## The maximum zone-centre phonon frequency without LO shift of crystals of space group R3m that contain sulfur and the search for a target value

Here 10 crystals of space group R3m that contain sulfur are screened for a maximum zone-centre phonon frequency without LO shift of 201 cm⁻¹, within 6 cm⁻¹. The maximum zone-centre phonon frequency without LO shift of each candidate is computed separately with LDA in CP2K 2026.2. For each candidate, the mean nearest-neighbour distance is available from earlier calculations. The table that follows gives these values.

<table>
<tr><th>candidate</th><th>mean nearest-neighbour distance (Å)</th></tr>
<tr><td>Ga2Te2S</td><td>2.61</td></tr>
<tr><td>BiAsTe2S</td><td>2.85</td></tr>
<tr><td>Bi2Te2S</td><td>2.96</td></tr>
<tr><td>MoTeS</td><td>2.50</td></tr>
<tr><td>InS</td><td>2.50</td></tr>
<tr><td>ScBiTe2S</td><td>2.82</td></tr>
<tr><td>Bi2TeSeS</td><td>2.88</td></tr>
<tr><td>Cd5Se4S</td><td>2.58</td></tr>
<tr><td>CaZnSeS</td><td>2.42</td></tr>
<tr><td>Zn3Cd2Se2S3</td><td>2.37</td></tr>
</table>

Among crystals of space group R3m that contain sulfur, a larger mean nearest-neighbour distance mostly goes with a lower maximum zone-centre phonon frequency without LO shift, as earlier results show. The search uses this to choose the next candidate.

The search starts with Ga2Te2S, which gives 273 cm⁻¹. Since the result is too high, ScBiTe2S is chosen next for its larger mean nearest-neighbour distance of 2.82 Å. It yields 246 cm⁻¹. The result is above the target. The next candidate, Bi2Te2S, has a larger mean nearest-neighbour distance of 2.96 Å and gives 199 cm⁻¹. This crystal is therefore the one that was sought.